### Finding the pressure that gives GeTe (R3m) a chosen maximum zone-centre phonon frequency without LO shift

We want the pressure at which GeTe (R3m) has a maximum zone-centre phonon frequency without LO shift of 97.4 cm⁻¹. A deviation of up to 1.0 cm⁻¹ is acceptable. The calculations use PBEsol in VASP 6.6.1. Only the settings 0, 1.5, 3 and 6 GPa are open to us.

The starting point is 0 GPa. There the value is 123.6 cm⁻¹. The search starts at the edge of the range of settings. That first value is already too high. So every remaining candidate lies on one side. Next comes 3 GPa. The result is 111.5 cm⁻¹. The last two runs define a straight line. That line hits the target at roughly 6.5 GPa. The run at 6 GPa, the nearest setting, gives 97.4 cm⁻¹. This meets the target within the tolerance. The search took three runs.